The aim is to locate the strain along [0001] under uniaxial stress for which Mg5In (P-62m) has a volume per atom of 23.09 Å³, accurate to 0.01 Å³, and VASP 6.6.1 calculations at the PBE level serve this purpose. Calculations are available only at -1.5, -0.75, 0, +0.75 and +1.5 %, so the answer has to be drawn from these settings.

The first run, at -0.75 %, gives 22.90 Å³.

The result so far was too low, and since stretching a crystal usually gives it more volume, the next run used +0.75 %, which gave 23.02 Å³.

On a linear estimate the target lies at about +1.62 %, and at +1.5 %, the nearest setting available, one obtains 23.09 Å³.

As this result falls within the tolerance around the target of 23.09 Å³, the search stopped at this point.